Crystals of four elements: screening by effective electron mass

Target: an effective electron mass of 0.52 mₑ ± 0.04 mₑ, sought among 15 crystals of four elements. Each candidate is a separate HSE06 calculation in the unnamed code.

The candidates and their band gaps, as obtained in earlier calculations, are as follows:

```json
[
  {"candidate": "YInCO", "structure": "P6_3mc", "band gap (eV)": 1.99},
  {"candidate": "Zn2AlAuTe4", "structure": "I-42m", "band gap (eV)": 1.64},
  {"candidate": "AlGaCu2O4", "structure": "P2/c", "band gap (eV)": 2.95},
  {"candidate": "Rb2KNb3O9", "structure": "P3m1", "band gap (eV)": 4.13},
  {"candidate": "Al3AgAs2Te2", "structure": "P-4m2", "band gap (eV)": 1.57},
  {"candidate": "TaNbIn2O8", "structure": "P2", "band gap (eV)": 5.03},
  {"candidate": "Al2CuAgTe4", "structure": "I-42m", "band gap (eV)": 1.48},
  {"candidate": "ZnSnAsP", "structure": "R3m", "band gap (eV)": 0.55},
  {"candidate": "In2Cu2SeS3", "structure": "C2", "band gap (eV)": 1.18},
  {"candidate": "MgZn3C4N8", "structure": "R-3m", "band gap (eV)": 3.40},
  {"candidate": "MgBeGe2As4", "structure": "I-4", "band gap (eV)": 1.27},
  {"candidate": "SiGe4SnN8", "structure": "Pm", "band gap (eV)": 3.45},
  {"candidate": "Sc2TaN3O", "structure": "Immm", "band gap (eV)": 1.02},
  {"candidate": "MgSiSbAs", "structure": "I2_12_12_1", "band gap (eV)": 1.27},
  {"candidate": "AlGa2Au3O6", "structure": "C2/m", "band gap (eV)": 1.36}
]
```

Earlier work on crystals of four elements suggests that their band gaps and effective electron masses mostly rise together, a larger band gap going with a larger effective electron mass. That guided the selection here.

1. First candidate: Zn2AlAuTe4, 0.11 mₑ.
2. The value is below the target, so MgZn3C4N8 is chosen for its larger band gap of 3.40 eV. Its result is 0.59 mₑ.
3. Taking the last two results as points on a straight line places the target at a band gap near 3.14 eV. With 2.95 eV, AlGaCu2O4 is the nearest remaining candidate. It gives 0.55 mₑ.

The result lies within the tolerance, which makes this the crystal being looked for.